Target: an in-plane stress of 2.0 GPa for LaRhGe3 (I4mm), within 0.5 GPa. Setting varied: biaxial strain in the (110) plane. Method: optB88-vdW in CP2K. For this question, the choice is limited to -3, -1.5, +1.5 and +3 %, since those are the only settings at which runs are possible.

At +3 %, the result is 4.2 GPa. The current value is too high, and more stretching needs more tensile stress. This points to +1.5 % as the next setting. The run gives 2.2 GPa. That result is close enough to the target, and the search ends.